SrFe2As2 (I4/mmm): pressure required for a given density of states near the Fermi level

For SrFe2As2 (I4/mmm), the pressure giving a density of states near the Fermi level of 0.55 states/eV per atom, to within 0.01 states/eV per atom, was sought through a series of calculations with r2SCAN in GPAW. Only the settings 0, 2.5, 5 and 10 GPa were open to calculation.

A first calculation at 0 GPa yielded 0.61 states/eV per atom.

The value from the first run was too high, and that run had already used a setting at the limit of the range. This left settings on one side only. The run with 5 GPa gave 0.55 states/eV per atom.

The target of 0.55 states/eV per atom was thereby met within the tolerance, and the search ended after two runs.